At which strain along [1-100] under uniaxial stress does the volume per atom of SiGe3 (P-6m2) come to 22.83 Å³, within a tolerance of 0.02 Å³? This is established through calculations with MACE-MPA-0 using MACE 0.3.16. Results can be obtained at -1, 0, +1 and +2 %, and at no other settings.

The starting point is 0 %, which gives 22.71 Å³. The result so far is too low. The relation that stretching a crystal usually gives it more volume determines the side on which the search continues, and the calculation at +2 % yields 22.94 Å³. A straight line fitted to the last two values meets the target at approximately +1.0 %. The run at +1 %, the setting closest to this estimate, returns 22.82 Å³. The result is therefore close enough to the target of 22.83 Å³, and the search ends after three runs.

The table that follows lists each run in the order in which it was made.

| strain (%) | volume per atom (Å³) |
|---|---|
| 0 | 22.71 |
| 2 | 22.94 |
| 1 | 22.82 |